### The density of CuAgSn (I4mm) as a function of the pressure

We seek the pressure at which CuAgSn (I4mm) has a density of 9.64 g/cm³. A deviation of 0.06 g/cm³ is accepted. The density is calculated with PBEsol, using VASP 6.6.1. Runs are possible at 0, 4, 8 and 16 GPa, and at no other setting.

We begin at 0 GPa. The result is 9.31 g/cm³. The current value is too low. We recall that pressure raises the density. This points to 4 GPa as the next setting, and the calculation gives 9.66 g/cm³. That value falls within the tolerance, and the search stops here. If we interpolate between the runs, exactly 9.64 g/cm³ corresponds to about 3.77 GPa.